**Share of Ge replaced by Pb needed for a given formation energy in Ge3SnSe2S2 (Pm)**

Target: a formation energy of -0.3591 eV/atom ± 0.0100 eV/atom for Ge3SnSe2S2 (Pm). Setting varied: share of Ge replaced by Pb. Method: PBEsol, run in VASP. The accessible settings are limited to 0, 33.3, 66.7 and 100 %.

Starting at 100 %, the result is -0.5132 eV/atom. An extreme setting was tried first, and its value is too low. The search therefore moves to the remaining side, starting with 66.7 %, which yields -0.4395 eV/atom. By a straight line through the last two points, the target lies at about 30 %. 33.3 % is nearest and gives -0.3539 eV/atom. With -0.3539 eV/atom, the setting 33.3 % meets the target of -0.3591 eV/atom.

In order, the runs were as follows.

| share replaced (%) | formation energy (eV/atom) |
|---|---|
| 100 | -0.5132 |
| 66.7 | -0.4395 |
| 33.3 | -0.3539 |